The pressure giving a band gap of 4.02 eV ± 0.02 eV for BN (P6_3/mmc) is sought. Runs are made with PBEsol in the unnamed code. Only the settings 0, 0.7, 1.5, 3, 5 and 10 GPa are available for calculation.

At 0 GPa, 4.25 eV is obtained.
With the first value too high and the first setting already at the edge of the range, all remaining candidates lie on one side. The run at 3 GPa followed, giving 4.03 eV.
The result lies within the tolerance of the target, so the search was ended after two runs.